At which biaxial strain in the (001) plane does the volume per atom of MgC2 (rutile) equal 12.74 Å³, within 0.02 Å³? PBEsol calculations in the unnamed plane-wave code are used to answer this. Runs are available at -0.5, 0, +0.5 and +1 % and at no intermediate or further settings.

A first run at 0 % results in 12.59 Å³.

It is known that stretching a crystal usually gives it more volume. With the current value too low, this points to +1 % as the next setting. The run gave 12.77 Å³.

The results at 0 % and +1 % enclose the target. A run at +0.5 %, which lies between these settings, gives 12.68 Å³.

Neither +0.5 % nor +1 % gives a result within the tolerance, although 12.74 Å³ lies between the two, and no setting lies between them. Of the two, +1 % is closer, with 12.77 Å³. A linear estimate puts the target at about +0.83 %.